This exercise finds the pressure giving SiSnSbN (P3m1) a lattice parameter a of 3.647 Å, within 0.008 Å. All runs are LDA calculations in CP2K 2026.2. The choice of settings is limited to 0, 2, 4 and 6 GPa.

The first run, at 0 GPa, gives 3.711 Å. So far the result is too high. We know that pressure usually shortens the lattice parameters. This points to 4 GPa as the next setting, which gives 3.597 Å. A straight line through the last two runs reaches the target at about 2.2 GPa. The nearest available setting is 2 GPa, which gives 3.650 Å. The result lies within the tolerance, and the target of 3.647 Å is met after three runs.